Target: a volume per atom of 12.04 Å³ for TaNbC2 (P-6m2), with a tolerance of 0.03 Å³. We vary the biaxial strain in the (11-20) plane and calculate each case with PET-OMat-S in UPET. The available runs are at -2.4, -1.2, 0, +1.2 and +2.4 % only.

Starting from 0 %, we obtain 11.68 Å³.

So far the result is too low. The physics helps here: stretching a crystal usually gives it more volume. Following that, we run +2.4 % and obtain 12.04 Å³.

That is inside the tolerance. No further runs are needed.